Candidates among crystals with the zinc-blende structure for a required minimum direct gap

Which of 11 crystals with the zinc-blende structure has a minimum direct gap of 0.80 eV, within 0.20 eV? The minimum direct gap is calculated with r2SCAN+D3(BJ) in GPAW 26.7.0, one candidate at a time.

Values of the mean nearest-neighbour distance are available for all candidates from earlier calculations. They are set out in the following table.

| candidate | mean nearest-neighbour distance (Å) |
|---|---|
| InSb | 2.82 |
| ZnO | 1.96 |
| InAs | 2.63 |
| AlSb | 2.66 |
| InP | 2.54 |
| BSb | 2.26 |
| MgO | 1.97 |
| CdS | 2.53 |
| AlAs | 2.45 |
| BN | 1.56 |
| AlP | 2.36 |

Earlier results for crystals with the zinc-blende structure show that a larger mean nearest-neighbour distance mostly goes with a smaller minimum direct gap. This is used to guide the choice of candidates.

The first candidate is MgO, and its minimum direct gap comes out as 4.40 eV. The value exceeds the target. Next, AlAs is chosen for its larger mean nearest-neighbour distance (2.45 Å), and 2.73 eV is obtained. Since the result is too high, a larger mean nearest-neighbour distance is required. The candidate AlSb (2.66 Å) gives 2.20 eV. As the value lies above the target, InSb is selected, having a larger mean nearest-neighbour distance of 2.82 Å. It gives 0.16 eV. On the basis of the results obtained and the rule by which the search was guided, the wanted crystal is expected to have a mean nearest-neighbour distance between 2.66 Å and 2.82 Å. No untried candidate falls within this range, and the search is therefore closed without a match. The closest result, 0.16 eV, was obtained for InSb.